Runs with revTPSS in VASP determine at which biaxial strain in the (0001) plane the volume per atom of Mg2ZnO3 (P-3m1) comes to 9.683 Å³, within 0.020 Å³. Runs can be made at 0, +1, +2 and +3 % and at no other settings.

Starting at +3 %, the result is 9.969 Å³. The result so far is too high. The search continues on the side indicated by the fact that stretching a crystal usually gives it more volume, with +2 % giving 9.830 Å³.

The last two runs, joined by a straight line, point to about +0.9 %. The nearest setting, +1 %, gives 9.691 Å³. The result is within tolerance, which ends the search after three runs.